### Matching a wanted transverse speed of sound among crystals of space group P4/mmm

Which of 13 crystals of space group P4/mmm has a transverse speed of sound of 1.7 km/s, within 0.1 km/s? We calculate the transverse speed of sound of one candidate at a time with PBEsol in Quantum ESPRESSO.

Earlier work has calculated the mean nearest-neighbour distance for all candidates. The table lists them.

\begin{tabular}{lr}
\hline
candidate & mean nearest-neighbour distance (Å) \\
\hline
TiMoN2 & 2.120 \\
Zr2TiTaN4 & 2.215 \\
K2TaNbO6 & 2.156 \\
LiScPd2 & 2.720 \\
CaLa & 3.628 \\
TiAl2Co & 2.533 \\
Rb2TaNbO6 & 2.174 \\
RbKCl2 & 3.198 \\
BaPbSe2 & 3.172 \\
BaSrF4 & 2.549 \\
Na2TaNbO6 & 2.130 \\
TiRu2Si & 2.571 \\
Sr2TeSe & 3.208 \\
\hline
\end{tabular}

For crystals of space group P4/mmm, earlier results link the two properties in opposite directions: where the mean nearest-neighbour distance is larger, the transverse speed of sound is mostly lower. That pattern steers the search. RbKCl2 goes first, with a transverse speed of sound of 1.9 km/s. That is too high, so we pick a crystal with a larger mean nearest-neighbour distance: Sr2TeSe, with 3.208 Å. It gives 2.3 km/s. The result for Sr2TeSe moves away from the target, against the rule of thumb, so the mean nearest-neighbour distance is not all that counts. The search continues. Since the value lies above the target, we choose CaLa for its larger mean nearest-neighbour distance, 3.628 Å. Its result is 1.7 km/s. This is the crystal the search is after, found after three runs.